The band gap of crystals of 5 elements: locating a target value

Calculations with DD-RSH-CAM in VASP are used to search 10 crystals of 5 elements for one with a band gap of 4.9 eV, within 0.2 eV. Only one candidate is calculated at a time. All structures used here had been relaxed beforehand, with r2SCAN.

The search is guided by the mean atomic mass, which is known for each candidate and given in the table below.

| candidate | structure | mean atomic mass (u) |
|---|---|---|
| Ba2SrCaLi4Bi4 | C2/m | 106 |
| AlGaCu2Se2S2 | C2 | 56 |
| Zn2AlAgSeS3 | Cm | 55 |
| Al3B3SbP2N3 | P31m | 28 |
| La2HSeSF | P3m1 | 68 |
| MgZnAlCuTe4 | I-4 | 86 |
| Zn2AlAgSe2S2 | Fmm2 | 61 |
| BaSrScNbO6 | R3 | 46 |
| Zn2AlAgSe3S | Cm | 67 |
| Ba2Na4SrCaBi4 | C2/m | 111 |

Among crystals of 5 elements, a higher mean atomic mass has mostly been found to go with a smaller band gap. The choice of candidates is guided accordingly. BaSrScNbO6 is calculated first. The result is 5.4 eV. As the result is too high, AlGaCu2Se2S2 is taken next, its mean atomic mass of 56 u being higher. The calculation gives 2.6 eV. The linear estimate from the last two results is a mean atomic mass of about 48 u. Since Zn2AlAgSeS3, at 55 u, is the closest candidate remaining, it is calculated next, giving 3.5 eV. On the basis of the results obtained and the rule used to guide the search, the required crystal is expected to have a mean atomic mass between 46 u and 55 u. None of the candidates not yet calculated falls within this interval. The closest value found is that of BaSrScNbO6, 5.4 eV, and the search is therefore ended after three runs.